For Cd2SO (P4/mmm), the biaxial strain in the (110) plane is varied until the in-plane stress comes to 0.704 GPa within 0.100 GPa. Method: PET-OMat-S, program: UPET. Calculations can be carried out at -1, -0.5, +0.5 and +1 % and at no other settings.

The search begins at -0.5 %, which gives -0.748 GPa. The value so far is too low. Since more stretching needs more tensile stress, the next setting was taken on the side this indicates: +0.5 %, which gave 0.671 GPa. This is within the tolerance, and the search ends.